# Determination of the strain along [1-100] under uniaxial stress yielding a specified band gap for Ga4Se3S (P3m1)

For Ga4Se3S (P3m1), the strain along [1-100] under uniaxial stress that brings the band gap to 0.765 eV within 0.010 eV was sought through calculations with PBEsol+D3(BJ) in SIESTA 5.4.2. The structures used had been relaxed beforehand with PBE+D3(BJ). Calculations can be performed only at the following settings: -1, 0, +1 and +2 %.

The search was begun at 0 %, where 0.854 eV was obtained. The result exceeds the target. Since one run cannot indicate the direction, a further run was made at +1 %, which yielded 0.763 eV. The target of 0.765 eV was thus met within the tolerance, and no further runs were made.